**Finding a target band gap among crystals that contain hafnium**

We search 10 crystals that contain hafnium for a band gap of 3.378 eV, within 0.200 eV. Each candidate is calculated in turn with r2SCAN in GPAW. The crystal structures had been relaxed with PBE before these calculations.

The table below gives the known mean atomic mass of each candidate.

```
candidate          mean atomic mass (u)
Y2HfTiO7 (C2/m)                    46.9
Hf3TiW8 (R3m)                     171.2
HfZnO3 (R3c)                       58.4
Hf3TaNbMn (R3m)                   144.0
Zr2HfSnO8 (P-42m)                  50.6
Ba2HfTiO6 (Amm2)                   59.7
Zr2HfN3 (I4/mmm)                   67.2
HfN (WC type)                      96.2
Hf2VMoSi4 (Pmmm)                   77.0
ZrHfTi2O8 (P2)                     41.1
```

Earlier work on crystals that contain hafnium shows a trend. A higher mean atomic mass mostly comes with a smaller band gap. The next candidate is chosen with this in mind.

For HfN, the first candidate, the band gap is 0.000 eV. The result is too low. We turn to a lower mean atomic mass and choose ZrHfTi2O8 (41.1 u). It yields 3.231 eV. The crystal matches the target within the tolerance. The search ends.